Screening of films that contain nickel for a target work function

Among 14 films that contain nickel, a crystal with a work function of 4.83 eV, within 0.06 eV, is sought. Candidates are calculated one after the other with r2SCAN in VASP 6.6.1. Below, the candidates are listed together with their mean nearest-neighbour distance, known from earlier calculations.

| candidate | crystal structure | film | mean nearest-neighbour distance (Å) |
|---|---|---|---|
| NiSi(010) | Pmmn | 9.8 Å | 2.30 |
| Al2Ni(100) | C2/m | 19.2 Å | 2.48 |
| LaNi2Si(11-20) | R-3m | 6.0 Å | 2.43 |
| Ni3Sn4(110) | C2/m | 3.8 Å | 2.53 |
| NiAuSn(001) | I4/mmm | 18.8 Å | 2.67 |
| HfCoNiSi2(010) | C2/m | 5.5 Å | 2.31 |
| La2InNi2(100) | P4/mbm | 7.5 Å | 2.59 |
| Ni3Ge(111) | Cu3Au type | 10.2 Å | 2.47 |
| CoNiSi4(100) | Pmmn | 7.5 Å | 2.30 |
| CoNiSi2(010) | Pmn2_1 | 15.5 Å | 2.25 |
| NiRuSi(10-10) | P-62m | 11.5 Å | 2.37 |
| CoNiSi3Ge(11-20) | R3m | 5.7 Å | 2.32 |
| ZnNiS4(010) | P2_1/c | 8.6 Å | 2.17 |
| ZrNiP2(100) | P4/nmm | 7.2 Å | 2.38 |

Earlier results for films that contain nickel show that those with a larger mean nearest-neighbour distance mostly have a smaller work function. This trend is used to guide the choice of candidates. A first calculation was made for Ni3Sn4(110), giving 4.49 eV. Since the result was too low, Ni3Ge(111) was chosen next for its smaller mean nearest-neighbour distance of 2.47 Å. A value of 4.91 eV was obtained. Drawing a straight line through the last two results gives a mean nearest-neighbour distance of about 2.48 Å for the target. Among those left, Al2Ni(100) (2.48 Å) is nearest, and it yielded 4.49 eV. At this stage the search is considered complete, with no crystal found. The results so far, read together with the search rule, point to a mean nearest-neighbour distance between 2.47 Å and 2.48 Å. No untried candidate is located in that range. Of all the results, the one for Ni3Ge(111) came closest, at 4.91 eV. The total effort amounted to three runs.